## Finding the thickness of a film with (010) faces that gives NbV (Cmmm) a wanted mean nearest-neighbour distance

At which thickness of a film with (010) faces does NbV (Cmmm) have a mean nearest-neighbour distance of 2.658 Å, within 0.003 Å? To find out, we run PBE calculations in Quantum ESPRESSO at several settings. Here the available settings are 4.6, 9.3, 13.9 and 18.6 Å, and results exist for no others.

The first run, at 9.3 Å, gives 2.651 Å.

The value is below the target, but one run alone does not show the direction, so we try 18.6 Å next and obtain 2.659 Å. The result agrees with 2.658 Å to within the tolerance, and no further runs are needed.